A search through crystals that contain titanium for a wanted value of transverse speed of sound

Which of 13 crystals that contain titanium has a transverse speed of sound of 3.25 km/s, within 0.09 km/s? The transverse speed of sound is calculated with MACE-MPA-0 in MACE, one candidate at a time. The table below lists the volume per atom for each candidate, taken from earlier calculations.

```
candidate    structure  volume per atom (Å³)
Ti2Sn3O10         Cmmm                 11.79
TiMoCN             R3m                  9.93
TiGe2O6             C2                 16.33
HfTi3Ni4Si4      P-43m                 14.83
TiSiSnO6            P1                 16.82
TiVC               R3m                 11.99
Ti2ZnNi         P4/mmm                 14.56
TiCrC2            R-3m                  8.91
Ca2TiSnO6         Pmm2                 13.08
TiCo3Ru3Mo       P-4m2                 13.15
TiMoC             P3m1                 12.32
BaCaTi2O6        Fm-3m                 12.46
ZrHfTi2Si4          Pm                 16.16
```

For crystals that contain titanium, earlier results suggest that the transverse speed of sound tends to be lower when the volume per atom is larger. We let this guide the search.

1. Our first choice is TiSiSnO6, which gives 2.12 km/s.
2. We are below the target, so we move to Ti2ZnNi, with a smaller volume per atom of 14.56 Å³. Its result is 2.30 km/s.
3. The result is below the target. The next candidate should have a smaller volume per atom, so we take TiMoC (12.32 Å³) and obtain 3.37 km/s.
4. The linear estimate from the last two results is a volume per atom of about 12.57 Å³. We take BaCaTi2O6, whose volume per atom of 12.46 Å³ is nearest, and obtain 4.65 km/s.
5. Contrary to the rule of thumb, BaCaTi2O6 takes us further from the target. Other factors besides the volume per atom must play a role, and we carry on. We are above the target, so we move to TiCo3Ru3Mo, with a larger volume per atom of 13.15 Å³. Its result is 3.21 km/s.

We have found the crystal we were looking for, which ends the search.